# The ionisation energy of films that contain oxygen and selection of a candidate with the target value

Which of 12 films that contain oxygen has an ionisation energy of 4.3 eV, within 0.2 eV, was determined by calculating the ionisation energy of the candidates one by one with PBEsol in GPAW.

Below, the band gap known from earlier calculations is tabulated for each of the candidates.

| candidate | crystal structure | film | band gap (eV) |
|---|---|---|---|
| LuNbO4(001) | P2/c | 5.2 Å | 3.968 |
| MgZn2O3(110) | – | 9 Å, Mg at the surface | 0.839 |
| CaSO4(110) | F-43m | 6.0 Å | 5.267 |
| MgZnO2(010) | Pmc2_1 | 11.2 Å | 1.728 |
| Ca4P2O(100) | I4/mmm | 11.1 Å | 0.197 |
| ZnSiO3(001) | C2/m | 11.0 Å | 2.881 |
| ScAl2InO6(10-10) | P-3m1 | 11.2 Å | 1.913 |
| CaMgO4(001) | P2_1/c | 10.3 Å | 3.106 |
| NaYSO(11-20) | P3m1 | 4.2 Å | 2.698 |
| BaLa2ZrO6(001) | P2_1/c | 9.0 Å | 2.590 |
| Y2TeO2(100) | I4/mmm | 7.8 Å | 0.886 |
| NbNO(001) | P2_1/c | 5.1 Å | 1.656 |

Earlier results for films that contain oxygen show that those with a larger band gap mostly have a higher ionisation energy. This trend was used to guide the choice of candidates.

The first candidate was ScAl2InO6(10-10), for which an ionisation energy of 5.8 eV was obtained. This result is too high, so a crystal with a smaller band gap was chosen next: MgZn2O3(110), whose band gap is 0.839 eV. It gave 4.3 eV. The target is met by MgZn2O3(110), with a value of 4.3 eV, after two runs.